Using Tersoff in LAMMPS, we look for the biaxial strain in the (11-20) plane at which SiGe (R3m) has a mean nearest-neighbour distance of 2.3375 Å, give or take 0.0020 Å. The workflow supports runs at -3, -2, -1 and 0 % and at no other settings.

The starting point is 0 %, with a result of 2.3859 Å. So far the result is too high. We know that stretching a crystal usually moves its atoms apart, and that points the search toward -1 %. The run with -1 % gave 2.3700 Å. The linear estimate from the last two runs is about -3.0 %. The nearest setting we can use is -3 %, and it gives 2.3387 Å. That is inside the tolerance for a target of 2.3375 Å, so we stop after three runs.